**Finding the biaxial strain in the (0001) plane that gives Mo2TeSe3 (P3m1) a target effective hole mass**

I searched for the biaxial strain in the (0001) plane that gives Mo2TeSe3 (P3m1) an effective hole mass of 1.36 mₑ, accepting a deviation of 0.02 mₑ. All runs used PBE+D3(BJ) with GPAW. No settings other than -1, -0.5, 0, +0.5 and +1 % can be used for the runs.

At -0.5 %, the calculation gives 1.24 mₑ.

That is too low, and a single run does not show which way to go, so the next run was at -1 %. It gave 1.35 mₑ. This lies within the tolerance, so the search ends here.